**Finding the biaxial strain in the (110) plane that gives RhO2 (rutile) the wanted volume per atom**

For RhO2 (rutile), we search for the biaxial strain in the (110) plane that gives a volume per atom of 10.01 Å³, with a tolerance of 0.03 Å³. The calculations use PBE in SIESTA. Runs can only be done at the following settings: -4.5, -3, -1.5 and 0 %.

The first run, at -3 %, gives 10.22 Å³.

We know that stretching a crystal usually gives it more volume. With the current value too high, that points towards -4.5 %, and the run there gives 10.00 Å³.

That falls within the tolerance, so the search is finished.